Using GPAW 26.7.0 with rSCAN, we calculate the band gap of 11 crystals that contain antimony one by one until one comes to 1.190 eV, within 0.070 eV. Before these calculations, all structures were relaxed with a different method, r2SCAN.

The mean atomic masses of the candidates, known in advance, are:

```
candidate            mean atomic mass (u)
KMgSb (P4/nmm)                      61.72
Ga4SbAsP2 (Cm)                      67.19
ScAl2GaSb4 (P4/mmm)                 81.96
AlInSbP (P3m1)                      73.63
NaMgSb (P4/nmm)                     56.35
Na6SbPTe8 (Amm2)                    81.97
GaIn2SbAs2 (I-4m2)                  95.16
RbMgSb (P4/nmm)                     77.18
In2BiSb (P-4m2)                    140.09
Cs2NbSbO6 (Fm-3m)                   57.65
CsMgSb (P4/nmm)                     92.99
```

Among crystals that contain antimony, a higher mean atomic mass has mostly gone with a smaller band gap in earlier results, and the search uses this as a guide. The first candidate is Cs2NbSbO6, and its band gap comes out as 1.810 eV. To bring the value down, the next candidate has a higher mean atomic mass. This is RbMgSb at 77.18 u, giving 1.468 eV. The straight line through the last two results reaches the target at a mean atomic mass of about 93.06 u. Next is CsMgSb, whose mean atomic mass of 92.99 u is nearest, and the result is 1.151 eV. The result is close enough to 1.190 eV, and this crystal completes the search.